We look for a crystal among 8 crystals of space group Pa-3 whose band gap is 0.249 eV, to within 0.040 eV. Each candidate is calculated separately with PBEsol, using CP2K.

The table below lists the formation energy of each candidate, known from earlier calculations.

| candidate | formation energy (eV/atom) |
|---|---|
| CdSe2 | −0.301 |
| SnO2 | −1.445 |
| WSb2 | 0.909 |
| PdAs2 | −0.333 |
| CdTe2 | −0.160 |
| CdS2 | −0.382 |
| PtAs2 | −0.508 |
| CdO2 | −0.564 |

For crystals of space group Pa-3, earlier results indicate that the band gap is mostly smaller when the formation energy is higher. The next candidate is chosen with this in mind.

Run 1: CdO2, which gives 1.199 eV. We are above the target and go to a higher formation energy: the calculation for CdTe2, with a formation energy of −0.160 eV/atom, yields 0.245 eV. This value matches the target of 0.249 eV, so the crystal is the one sought, and we stop here.